# Density of ZrBeSi (P6_3/mmc) and the biaxial strain in the (10-10) plane required for a given value

Calculations with CHGNet 0.3.0 in the chgnet package are carried out at several values of the biaxial strain in the (10-10) plane until the density of ZrBeSi (P6_3/mmc) lies within 0.01 g/cm³ of 4.75 g/cm³. Results can be obtained at -1.5, -0.75, 0, +0.75 and +1.5 % and at no other setting.

Starting at 0 %, one obtains 4.79 g/cm³.
The search has so far produced a value that is too high. Because stretching a crystal usually lowers its density, it proceeds to +0.75 %, where the result is 4.75 g/cm³.
The result meets the target within the tolerance, and the search stops here, after two runs.